## A crystal with a set density, sought among crystals of space group Cm

Among 10 crystals of space group Cm, one with a density of 4.7 g/cm³, within 0.2 g/cm³, is to be found. Candidates are calculated one at a time with PBE+D3(BJ) in the unnamed code.

Known in advance for all candidates is the mean atomic mass, given in the following table.

| candidate | mean atomic mass (u) |
|---|---|
| NbW3Te3S5 | 98.96 |
| ReMo3Te3Se2S3 | 92.58 |
| Ta2W3Se5S5 | 97.91 |
| HfSn2SeS5 | 72.80 |
| Nb3WTe3S5 | 83.80 |
| WMo2Te3Se3 | 110.61 |
| Al2GaIn3Se3S3 | 66.77 |
| ScInTe3 | 108.52 |
| BiSb3Se5S | 100.12 |
| NbMoSe4 | 84.12 |

The choice was guided by earlier results for crystals of space group Cm: where the mean atomic mass is higher, the density is mostly higher as well. The first candidate is Nb3WTe3S5, with a density of 6.7 g/cm³. Since the last value exceeds the target, a candidate with a lower mean atomic mass is chosen. Al2GaIn3Se3S3 (66.77 u) gives 4.4 g/cm³. From a straight line through the two latest results, a mean atomic mass of about 68.99 u is expected to meet the target. HfSn2SeS5, with 72.80 u, is nearest among the remaining ones. Result: 5.2 g/cm³. The search ends without a match. From the results so far and the rule of the search, the wanted crystal should have a mean atomic mass between 66.77 u and 72.80 u, but none of the untried candidates falls in that range. The closest result was that of Al2GaIn3Se3S3, at 4.4 g/cm³.